### Which biaxial strain in the (010) plane gives NaLiB2F8 (Amm2) the wanted volume per atom

Runs with PBEsol in VASP were used to locate the biaxial strain in the (010) plane at which the volume per atom of NaLiB2F8 (Amm2) equals 11.524 Å³ to within 0.020 Å³. Calculations can only be done at -1, -0.5, 0, +0.5 and +1 %.

I started at 0 %, which gives 11.354 Å³.

So far the value is too low. The next setting follows from the fact that stretching a crystal usually gives it more volume, which points to +1 %. Its result is 11.515 Å³.

The value is acceptably close to 11.524 Å³, so no further runs are needed.